Adjusting the biaxial strain in the (100) plane to bring KInBrCl (P4mm) to a target band gap

Aim: find the biaxial strain in the (100) plane at which KInBrCl (P4mm) has a band gap of 2.34 eV (tolerance 0.01 eV). Method: PBEsol, run in GPAW. We are restricted to -1, 0, +1 and +2 %. Any other setting cannot be run.

At 0 % the result is 2.38 eV. Too high so far, and one run does not show which way to move. Second run at -1 %: 2.34 eV. That meets the target of 2.34 eV within tolerance. No further runs needed.